For CoSbO3 (P4mm), I searched for the pressure that gives a volume per atom of 10.62 Å³ within 0.03 Å³, using calculations with PBEsol in VASP. My calculations are limited to the settings 0, 3, 6 and 9 GPa.

At 9 GPa, where I began, the value came out as 10.26 Å³. Because pressure lowers the volume per atom, and my value was too low, I tried 6 GPa next and obtained 10.44 Å³. A straight line through the last two runs reaches the target at about 3.0 GPa. The nearest setting I could use was 3 GPa, and it gave 10.64 Å³. That is close enough to the target of 10.62 Å³, and the search ended after three runs.